# Finding the pressure at which LiCd2Ge (F-43m) has a given lattice parameter a

Exercise: at which pressure does the lattice parameter a of LiCd2Ge (F-43m) reach 6.563 Å, within 0.008 Å? We answer this with calculations using PBEsol in Quantum ESPRESSO. The runs can be done at 0, 1.5, 3 and 4.5 GPa. No other settings are possible.

The first setting is 0 GPa. The value there is 6.710 Å. The value so far is too high. We know that pressure usually shortens the lattice parameters. So the next setting is 3 GPa, on the side this points to. It gives 6.604 Å. The last two runs define a straight line. On it, the target lies at roughly 4.2 GPa. The closest setting we can use is 4.5 GPa, which gives 6.560 Å. The target of 6.563 Å is reached within the tolerance. The search ends after three runs.